The task is to pick, from 10 crystals of space group P6_3/mmc, the one whose band gap is 9.235 eV within 0.040 eV. We work through the candidates one by one, using HSE06+D3 in VASP. Here is the mean atomic mass of each candidate, known before the search begins.

```
candidate,mean atomic mass (u)
AlSe,53
InS,73
GaS,51
MoS2,53
WSe2,114
AlS,30
GaSe,74
N,14
MoSe2,85
WS2,83
```

Among crystals of space group P6_3/mmc, earlier results show that the band gap is mostly smaller when the mean atomic mass is higher. This guides our choice of candidate.

The first candidate is InS, and its band gap comes out as 1.776 eV. We are below the target, so we go to N, whose mean atomic mass of 14 u is lower. This gives 9.238 eV. This crystal matches the target closely enough, and the search is complete.